### Finding the biaxial strain in the (0001) plane that gives AlSb (wurtzite) the wanted band gap

Our question is this: which biaxial strain in the (0001) plane brings the band gap of AlSb (wurtzite) to 1.060 eV, to within 0.010 eV? To find out, we run calculations with RPBE in PySCF 2.15.1. A different method, PBE, was used earlier to relax the crystal structures. Only the settings -0.5, 0, +0.5 and +1 % can be used for the runs, so we have to pick from this list.

The first run, at 0 %, gives 0.993 eV. This value is below the target. With only one run, we cannot yet tell which direction helps, so we try +1 % next and get 0.853 eV. A straight line through the last two runs reaches the target at about -0.48 %. The nearest setting available is -0.5 %, and it gives 1.064 eV. That is close enough to the target of 1.060 eV, so the search stops here after three runs.